Among 12 crystals of space group Pnnm, I searched for one with a band gap of 5.40 eV, within 0.20 eV. The calculations used PBE in FLEUR, one candidate per run. I took structures that had already been relaxed with PBEsol.

The candidates and their known mean atomic mass:

```
candidate,mean atomic mass (u)
FeAs2,68.6
CdCl2,61.1
OsAs2,113.4
MgCl2,31.7
NiSb2,100.7
CaI2,98.0
InS,73.4
CaCl2,37.0
CoNiSn2,88.8
SrCl2,52.8
PtGe2,113.4
MoSb2,113.2
```

For crystals of space group Pnnm, earlier results link the two properties in opposite directions. Those with a higher mean atomic mass mostly have a smaller band gap. I picked candidates on that basis. The search began with OsAs2. That gives 0.68 eV. That is too low. So the next candidate has a lower mean atomic mass: SrCl2, at 52.8 u. It gives 5.42 eV. That settles it, after two runs in total.